Search over biaxial strain in its plane for WTe2 (single layer). Goal: ionisation energy 4.890 eV ± 0.006 eV. Each run uses PBEsol in GPAW 26.7.0. The available settings are limited to 0, +1, +2 and +3 %.

The search begins at 0 %, with a result of 4.762 eV. The first run used the setting at one end of the range, and its value came out too low. That leaves only the settings on one side, so +1 % is tried next. It gives 4.801 eV. A straight line through the last two runs reaches the target at about +3.3 %. The nearest available setting, +3 %, gives 4.887 eV. The target was 4.890 eV. This result is within tolerance, and the search stops here.

The following table lists each of the runs above in the order in which they were carried out.

| strain (%) | ionisation energy (eV) |
|---|---|
| 0 | 4.762 |
| 1 | 4.801 |
| 3 | 4.887 |